## Search among crystals of space group Imm2 for a given band gap

Among 13 crystals of space group Imm2, one with a band gap of 0.558 eV within 0.070 eV is sought. r2SCAN calculations in GPAW, one candidate at a time. The structures used had been relaxed with PBEsol.

Already known mean atomic mass per candidate:

| candidate | mean atomic mass (u) |
|---|---|
| AlGaInP3 | 50.7 |
| Zn3TeSeS | 72.5 |
| Al2InSb3 | 89.0 |
| TaNbAsP | 94.9 |
| Al3AsP2 | 36.3 |
| Al2InAs3 | 65.6 |
| Ga3SbAs2 | 80.1 |
| ZnCd2S3 | 64.4 |
| In3SbAs2 | 102.7 |
| Al4GaAs5 | 55.2 |
| Al2InP3 | 43.6 |
| Hg2SnTeSe2 | 134.2 |
| Ba2Si3Ge | 71.9 |

The search is guided by earlier results for crystals of space group Imm2: where the mean atomic mass is higher, the band gap is mostly smaller.

First candidate: Zn3TeSeS, 1.678 eV. Above the target, so a higher mean atomic mass is tried next. In3SbAs2, at 102.7 u, gives 0.000 eV. A straight line through the last two results gives a mean atomic mass of about 92.7 u. The nearest candidate left, TaNbAsP with 94.9 u, gives 0.000 eV. Since the result falls short, the next pick has a lower mean atomic mass: Ga3SbAs2 at 80.1 u, yielding 0.590 eV. This crystal is the one looked for, and the search ends here.